**Progress report: searching crystals of two elements for a chosen maximum zone-centre phonon frequency without LO shift**

The question is which of 16 crystals of two elements has a maximum zone-centre phonon frequency without LO shift of 170.07 cm⁻¹, within 9.00 cm⁻¹. We calculate the maximum zone-centre phonon frequency without LO shift with PBEsol in the unnamed plane-wave code, one candidate at a time. We start from the mean nearest-neighbour distance of each candidate, which earlier calculations provide:

| candidate | structure | mean nearest-neighbour distance (Å) |
|---|---|---|
| Zn2Bi | I4_1/amd | 2.89 |
| GaAs | NiAs type | 2.66 |
| In2Co | P4/mmm | 2.64 |
| CoS | NiAs type | 2.28 |
| SiGe5 | Imm2 | 2.42 |
| In3Rh2 | P-3m1 | 2.71 |
| HfCu3 | P6_3/mmc | 2.59 |
| Cu2Sn3 | P-3m1 | 2.68 |
| TaMo2 | P-3m1 | 2.73 |
| Ta5V | Cmmm | 2.76 |
| Nb7V | I4/mmm | 2.79 |
| TaN | wurtzite | 1.97 |
| ZrS2 | Pca2_1 | 2.51 |
| V5Mo3 | P4/mmm | 2.61 |
| TaGe2 | P6_222 | 2.65 |
| HfS2 | Fd-3m | 2.53 |

For crystals of two elements, previous results suggest that the mean nearest-neighbour distance and the maximum zone-centre phonon frequency without LO shift tend to move in opposite directions: a larger mean nearest-neighbour distance mostly means a lower maximum zone-centre phonon frequency without LO shift. The search makes use of this.

1. We started with In2Co, which gives 235.11 cm⁻¹.
2. Since the value is too high, we picked TaMo2, which has a larger mean nearest-neighbour distance of 2.73 Å. The result is 232.24 cm⁻¹.
3. The target lies lower, so we went to a crystal with a larger mean nearest-neighbour distance: Zn2Bi, at 2.89 Å, which gives 172.90 cm⁻¹.

That matches the target of 170.07 cm⁻¹ within the tolerance, and the search ends after three runs.